Finding a crystal with a given refractive index among crystals that contain iodine

This study searches among 13 crystals that contain iodine for one with a refractive index of 2.56, to within 0.03, calculating candidates one by one with PBE+D3(BJ) in VASP 6.6.1.

For each candidate, the minimum direct gap has been computed before. The following table lists these values.

| candidate | structure | minimum direct gap (eV) |
|---|---|---|
| Pb2I3Br | P3m1 | 2.212 |
| BiI3 | C2/m | 2.315 |
| BeIBr | Ima2 | 4.509 |
| BaI2 | P-62m | 2.950 |
| PI3 | R-3 | 2.034 |
| LiIO4 | I4_1/a | 1.674 |
| SnPb3I8 | P2/m | 1.996 |
| ZnCdI2Br2 | Pmm2 | 2.049 |
| Be2AsI | P3m1 | 2.008 |
| MgCdI2Br2 | Pmm2 | 2.396 |
| Bi2IBrO2 | P4mm | 2.007 |
| BiI3 | R-3 | 2.385 |
| Sb2IBrO2 | P4mm | 1.637 |

In earlier results for crystals that contain iodine, candidates with a larger minimum direct gap have mostly had a lower refractive index. This is used here to narrow the choice.

The search starts with BeIBr. Its calculated refractive index is 1.86. To raise the value toward the target, we move to a smaller minimum direct gap with BaI2, whose minimum direct gap is 2.950 eV. Its result is 2.13. The value is below the target. The next candidate therefore has a smaller minimum direct gap: Bi2IBrO2, at 2.007 eV, gives 2.70. Joining the last two results with a straight line points to a minimum direct gap of about 2.239 eV. Among those still untried, Pb2I3Br (2.212 eV) is nearest, and its result is 2.41. A straight line through the last two results puts the target at a minimum direct gap of about 2.106 eV. Of the candidates left, ZnCdI2Br2 (2.049 eV) comes nearest, and it gave 2.07. The result for ZnCdI2Br2 moved away from the target, contrary to the rule of thumb, so the minimum direct gap is evidently not all that counts. The search continues. To raise the value toward the target, we move to a smaller minimum direct gap with Be2AsI, whose minimum direct gap is 2.008 eV. Its result is 2.58. This crystal meets the requirement, and the search is complete after six runs.